Target density for Ti6AlSiC4 (P-6m2): search over biaxial strain in the (0001) plane

For Ti6AlSiC4 (P-6m2), we look for the biaxial strain in the (0001) plane at which the density equals 4.284 g/cm³ to within 0.010 g/cm³. Each run uses r2SCAN in the unnamed plane-wave code. We can run the calculation at 0, +1, +2 and +3 %, but not at any other setting.

We start at +2 % and obtain 4.255 g/cm³.
The value so far is too low. Since stretching a crystal usually lowers its density, the next run moves to 0 %. It gives 4.380 g/cm³.
The results at 0 % and +2 % bracket the target. A run at +1 %, between the two, yields 4.317 g/cm³.
No setting meets the tolerance. The target of 4.284 g/cm³ lies between the results for +1 % and +2 %, which are neighbouring settings, but neither is close enough. The nearer one is +2 %, with 4.255 g/cm³. A straight line between the two results reaches the target at about +1.5 %.